## The pressure at which CdCu3O4 (Pm) reaches a target volume per atom

This entry records a search for the pressure that brings the volume per atom of CdCu3O4 (Pm) to 11.378 Å³, with a tolerance of 0.100 Å³. Each run uses PET-OMat-S in UPET. Results can only be obtained for 0, 5, 10 and 15 GPa.

The initial calculation, at 0 GPa, returns 12.520 Å³. At this stage the result is too high. It is known that pressure lowers the volume per atom, so the search moved to 5 GPa, which gave 11.891 Å³.

The last two runs, joined by a straight line, reach the target at approximately 9.1 GPa. The next run is therefore at 10 GPa, which gives 11.334 Å³. This lies within the tolerance, so the search ends here.